The aim is to find the strain along [010] under uniaxial stress at which PdPt3Ge4 (Pm) has a density of 12.39 g/cm³ to within 0.01 g/cm³. Each run is an r2SCAN calculation in VASP 6.6.1. The accessible settings are limited to -2, -1, 0, +1 and +2 %.

Starting from 0 % gives 12.45 g/cm³. The current value is too high. It is known that stretching a crystal usually lowers its density. Accordingly, +2 % comes next and yields 12.38 g/cm³. This meets the target within the tolerance, which ends the search. Interpolation between the runs puts the exact value of 12.39 g/cm³ at about +1.71 %.